### Share of Si replaced by Ge required for a target Poisson's ratio in Si (diamond)

The question is which share of Si replaced by Ge brings the Poisson's ratio of Si (diamond) to 0.2028, with a tolerance of 0.0009. It is answered with r2SCAN calculations in GPAW 26.7.0. Only the following settings can be computed: 0, 12.5, 50, 87.5 and 100 %.

The search begins at 87.5 %, which gives 0.1988.

The value is too low. A single run gives no direction, so a second run follows at 12.5 %, giving 0.2118.

From a straight line through the two latest points, the target lies at about 64 %. At 50 %, the nearest setting, the result is 0.2030.

The result lies close enough to the target of 0.2028, so no further run is needed.